The strain along [0001] under uniaxial stress is sought at which the mean nearest-neighbour distance of Ni2Ir3RuSi3 (P3m1) comes to 2.347 Å (tolerance 0.001 Å). Method: PET-OMAD-S in UPET. The calculations can be run at -3, -2, -1 and 0 % and at no other setting.

The run at 0 % comes out at 2.351 Å.

Because stretching a crystal usually moves its atoms apart, a value that is too high calls for -1 %. Result: 2.347 Å. The result is close enough to 2.347 Å, so the search is complete after two runs.